Using GPAW and PBE, the bulk modulus is calculated for candidates from a set of 10 crystals of space group Pm-3m that contain tin, one at a time, until a value within 4.00 GPa of 43.21 GPa is found. Earlier calculations give the following values of volume per atom for the candidates.

```
candidate  volume per atom (Å³)
ScSi4Sn3                  22.27
Fe3SnC                    11.33
ScGe4Sn3                  23.78
Mg8Si3Sn                  22.56
Sn                        29.31
Sc3SnC                    18.56
SnPb3SeS3                 27.33
ScSn3N4                   13.77
Sc3SnB                    20.11
Mg8SiSn3                  24.98
```

In earlier results for crystals of space group Pm-3m that contain tin, crystals with a larger volume per atom mostly had a lower bulk modulus, and this is used to direct the search.

Run 1, ScGe4Sn3: 59.85 GPa. Above target. Selecting a larger volume per atom: SnPb3SeS3, volume per atom 27.33 Å³, result 51.39 GPa. The value is too high. Sn, with its larger volume per atom of 29.31 Å³, is calculated next and yields 47.20 GPa. The result agrees with the target of 43.21 GPa within the tolerance. This crystal is therefore the one sought, found after three runs.